This brief records a search among 12 lanthanum-doped crystals for a substitution energy of 2.672 eV (tolerance 0.100 eV). Each candidate is calculated in turn with GPAW 26.7.0 at the PBE level. Values of the change in volume per atom, known from earlier calculations, are listed for all candidates below.

```
candidate	crystal structure	defect	change in volume (%)
CeB6	Pm-3m	La-doped, cell of 28 atoms	0.7
Ca2Ge	I4/mmm	La-doped, +1.5% biaxial strain in the (001) plane, cell of 24 atoms	0.1
Li	bcc	La-doped, cell of 54 atoms	1.9
SrGe2	CdI2 type	La-doped, cell of 27 atoms	-1.0
SrIn2P2	P6_3/mmc	La-doped, cell of 30 atoms	0.5
SrC2	I4/mmm	La-doped, cell of 24 atoms	-2.3
ZrSiC2	P6_3mc	La-doped, cell of 32 atoms	2.2
SrAlGaTe4	I222	La-doped, cell of 28 atoms	-1.8
BaSi2	CdI2 type	La-doped, cell of 27 atoms	-2.1
RbCu4S3	P4/mmm	La-doped, cell of 32 atoms	-5.6
BaCuRuAs2	I-4m2	La-doped, cell of 25 atoms	-2.7
SrGa2	P6/mmm	La-doped, cell of 24 atoms	-1.4
```

The selection is guided by a trend seen in earlier results for lanthanum-doped crystals: those with a larger change in volume per atom tend to have a higher substitution energy.

Calculation begins with La-doped SrIn2P2, which gives 0.222 eV.

Since the value falls short of the target, the next candidate has a larger change in volume per atom. This is La-doped ZrSiC2 (2.2 %), which yields 2.829 eV.

Drawing a straight line through the last two points gives a change in volume per atom of approximately 2.1 %. Among the candidates not yet calculated, La-doped Li (1.9 %) is nearest, and it gives 0.812 eV.

For the target of 2.672 eV, the change in volume per atom should lie between 1.9 % and 2.2 %, according to the results obtained and the rule applied throughout the search. No untried candidate falls within that window, and the search therefore ends here without a result. The closest value, 2.829 eV, was found for La-doped ZrSiC2.